Finding the biaxial strain in the (100) plane that gives Cd4TeSeS2 (Amm2) the wanted volume per atom

For Cd4TeSeS2 (Amm2), I look for the biaxial strain in the (100) plane that brings the volume per atom to 28.80 Å³, with a tolerance of 0.05 Å³. Each run is an r2SCAN calculation in VASP 6.6.1. I can only run the calculation at the following settings: -1.6, -0.8, 0, +0.8 and +1.6 %.

I start with a run at 0 % and obtain 28.59 Å³. My result is too low at this point. Since stretching a crystal usually gives it more volume, the next setting should be +1.6 %. It gives 29.07 Å³. Fitting a straight line through the two latest runs, I estimate +0.70 %. At +0.8 %, the closest setting available, the value is 28.83 Å³. With this I have reached 28.80 Å³ within the tolerance, after three runs in all.